Among 9 crystals of space group P6_3mc, a crystal is sought with an effective hole mass of 0.23 mₑ, within a tolerance of 0.02 mₑ. The effective hole mass of each candidate is calculated in turn with PBE, using the unnamed plane-wave code. Previous calculations supply the following values of the band gap for the candidates.

| candidate | band gap (eV) |
|---|---|
| ScGa2N3 | 2.080 |
| Li6MgO4 | 4.322 |
| HfSiC2 | 1.026 |
| GeSnC2 | 1.206 |
| ZrSiC2 | 0.701 |
| ZnSe | 1.172 |
| ZnTe | 1.088 |
| SiSnC2 | 1.131 |
| CdS | 1.058 |

Among crystals of space group P6_3mc, a larger band gap has in earlier results mostly gone together with a larger effective hole mass. The search draws on this tendency.

The first candidate is Li6MgO4, for which the effective hole mass comes out as 1.52 mₑ. This result is too high, so a crystal with a smaller band gap is taken next: HfSiC2, with a band gap of 1.026 eV. It gives 0.40 mₑ. Since the value exceeds the target, the next candidate should have a smaller band gap. The choice falls on ZrSiC2 (0.701 eV), which gives 0.23 mₑ. Accordingly, this is the crystal that was looked for, and no further candidates need be examined.